This section describes a search for the share of Hf replaced by Nb that brings the formation energy of Zr2Hf3N5 (C2/m) to −1.54 eV/atom, with a tolerance of 0.03 eV/atom. All runs use PBE in VASP 6.6.1. Runs are possible at the following settings only: 0, 33.3, 66.7 and 100 %.

A first calculation at 100 % yields −1.31 eV/atom. Because the first run was placed at the end of the available range and its value was too high, the search is restricted to the settings on one side. The next run uses 66.7 %, and −1.48 eV/atom is obtained. To continue the change that moved the value toward the target, the next run is placed at 33.3 %. The result is −1.63 eV/atom. Neither 33.3 % nor 66.7 % gives a result within the tolerance, although the target of −1.54 eV/atom lies between their results and no setting exists between them. The nearest result is −1.48 eV/atom, obtained for 66.7 %. By straight-line interpolation, the target would be reached at about 53 %.

For reference, all runs are tabulated below in order of execution.

| share replaced (%) | formation energy (eV/atom) |
|---|---|
| 100 | −1.31 |
| 66.7 | −1.48 |
| 33.3 | −1.63 |